For Mg2GeO4 (spinel), we look for the biaxial strain in the (110) plane that gives a mean nearest-neighbour distance of 1.8665 Å within 0.0010 Å. The mean nearest-neighbour distance is calculated with PET-MAD-S 1.6+D3(BJ), using UPET 0.3.1. Runs can be done at -1, 0, +1 and +2 %, and at no other setting.

We start at +1 %. The result is 1.8634 Å. At this point the result is too low. It is known that stretching a crystal usually moves its atoms apart. Applying this, the next setting is +2 %, and the run gives 1.8698 Å. Here the search stops without success. The closest result is 1.8634 Å, from +1 %. It is one of two neighbouring settings, +1 % and +2 %, whose results lie on either side of the target of 1.8665 Å. Neither is within the tolerance. A straight line between these two results meets the target at about +1.5 %.